I looked for a minimum direct gap of 0.87 eV, within 0.06 eV, among 9 crystals of space group R3m that contain phosphorus. Each candidate was calculated in turn, using MS2 in VASP. Before these runs, the structures were relaxed with a different method, PBEsol. Here are the candidates with their known mean atomic masses:

\begin{tabular}{lr}
\hline
candidate & mean atomic mass (u) \\
\hline
AlIn3SbP3 & 73.3 \\
B5As2P3 & 29.7 \\
Ga3InP4 & 56.0 \\
GaIn6P7 & 69.7 \\
GaAlP2 & 39.7 \\
Au4PbP10 & 87.0 \\
AlIn4AsP4 & 68.5 \\
Cu4PbP10 & 51.4 \\
Al2GaInP4 & 45.3 \\
\hline
\end{tabular}

The choice follows a trend seen for crystals of space group R3m that contain phosphorus: where the mean atomic mass is higher, the minimum direct gap is mostly smaller. The first candidate was B5As2P3. Its minimum direct gap came out at 3.06 eV. That is too high, so I picked a crystal with a higher mean atomic mass: AlIn3SbP3, at 73.3 u. It gave 0.64 eV. A straight line through the two latest results hits the target at a mean atomic mass of about 69.2 u. The best match left is GaIn6P7, at 69.7 u, and it gave 0.92 eV. This one fits, so I stopped here.